Among 11 crystals of space group Immm, we want one with a longitudinal speed of sound of 5.9 km/s, give or take 0.1 km/s. The calculations use SevenNet-l3i5 in SevenNet and treat one candidate per run. We start from the mean nearest-neighbour distance of the candidates, taken from earlier calculations and collected in the table below.

| candidate | mean nearest-neighbour distance (Å) |
|---|---|
| Ta2NbV2C5 | 2.181 |
| Ru3WO8 | 1.947 |
| SiGe2SnO8 | 1.862 |
| Na2CrO2 | 2.155 |
| Zr2GeSnO8 | 2.001 |
| TiSiSn2O8 | 1.891 |
| CaHf4Zn2SnO12 | 2.116 |
| RuGe3O8 | 1.919 |
| CuAg2PtSn2 | 2.768 |
| LaCr2B6 | 1.977 |
| Mg5Zn2O7 | 2.131 |

The search is guided by a trend seen in earlier results for crystals of space group Immm. Those with a larger mean nearest-neighbour distance mostly have a lower longitudinal speed of sound.

For the first candidate, SiGe2SnO8, the calculation gives 7.7 km/s.

That is too high, so the next candidate has a larger mean nearest-neighbour distance: Na2CrO2, with 2.155 Å. It gives 5.4 km/s.

From a straight line through the last two points, the target should lie near a mean nearest-neighbour distance of 2.091 Å. Among the remaining candidates, CaHf4Zn2SnO12 (2.116 Å) is closest, and it yields 5.9 km/s.

Since this matches 5.9 km/s within the tolerance, the search ends with this crystal.